Here we go through 9 crystals that contain zinc, calculating the band gap of one at a time with HSE06 in VASP, until one reaches 1.85 eV within 0.09 eV.

The mean atomic mass is already known for every candidate and is listed below.

```json
[
  {"candidate": "ZnCdSn2Sb4 (I-4)", "mean atomic mass (u)": 112.8},
  {"candidate": "ZnAlSbSe (R3m)", "mean atomic mass (u)": 73.3},
  {"candidate": "Zn2Si2As3P (C2)", "mean atomic mass (u)": 55.3},
  {"candidate": "Mg2ZnCdO4 (P3m1)", "mean atomic mass (u)": 36.3},
  {"candidate": "ZnBeTeSe (P222_1)", "mean atomic mass (u)": 70.2},
  {"candidate": "Zn6SeS5 (P-62m)", "mean atomic mass (u)": 52.6},
  {"candidate": "ZnAg2GeSe2S2 (Fmm2)", "mean atomic mass (u)": 72.0},
  {"candidate": "Zn2GaPN4 (I-4)", "mean atomic mass (u)": 35.9},
  {"candidate": "Mg3ZnSe4 (P-43m)", "mean atomic mass (u)": 56.8}
]
```

Earlier work on crystals that contain zinc shows that their band gaps mostly fall as their mean atomic masses grow, so the mean atomic mass of a candidate is a fair guide to its band gap.

The first candidate is ZnAlSbSe, and its band gap comes out as 0.95 eV. Since the value is too low, we move to Zn2Si2As3P, which has a lower mean atomic mass (55.3 u). The result is 1.84 eV. This is the crystal we were after, which ends the search after two runs.